Using the unnamed code with PBE, the elastic constant C33 is calculated for one candidate at a time, to find which of 9 crystals of space group P4/mmm that contain carbon has a value of 383.60 GPa, within 20.00 GPa.

The following table shows the formation energy of the candidates, which is known from earlier calculations.

| candidate | formation energy (eV/atom) |
|---|---|
| Na4Ca2CS2 | -0.2536 |
| Ta2SiC | 0.0938 |
| TaCrC2 | -0.2219 |
| Cd2AgCCl | 0.2799 |
| V2SiC | 0.1968 |
| HfTaC2 | -0.8383 |
| Nb2SiC | -0.0091 |
| ZrTiC2 | -0.8193 |
| Cr2CN | -0.1172 |

For crystals of space group P4/mmm that contain carbon, previous calculations suggest that a higher formation energy usually goes together with a smaller value of the elastic constant C33. The search made use of this trend.

Ta2SiC is calculated first, with a result of 467.96 GPa. The value is too high. The next choice is therefore Cd2AgCCl, which has a higher formation energy of 0.2799 eV/atom, and its result is 119.46 GPa. A linear estimate points to a formation energy of about 0.1388 eV/atom. Among the remaining crystals, V2SiC is closest (0.1968 eV/atom). For it, 394.27 GPa is found. V2SiC meets the target with 394.27 GPa, after three runs.